Target: band gap of 2.73 eV, tolerance 0.30 eV, among 10 crystals of space group Cmmm. Band gap is computed per candidate, using HSE06 in VASP 6.6.1. These calculations start from structures relaxed with PBEsol.

Mean atomic mass is already known for all candidates:

```
candidate	mean atomic mass (u)
Sc4Al2GaInN8	33.15
Te	127.60
RbKAl2F8	27.54
YScGaN3	40.93
Ca3ZnF8	28.13
TiSiO4	23.32
ZrGe2SnO8	40.27
GeSnO4	42.56
NbGaO4	37.77
TaVSe2O2	70.31
```

The choice follows a trend seen before in crystals of space group Cmmm. A higher mean atomic mass there mostly means a smaller band gap.

Starting with TaVSe2O2, the band gap comes out as 0.00 eV. The result is below target, so GeSnO4, with a lower mean atomic mass of 42.56 u, is next. It gives 2.83 eV. The result is close enough to 2.73 eV, so this crystal is the one. Search finished.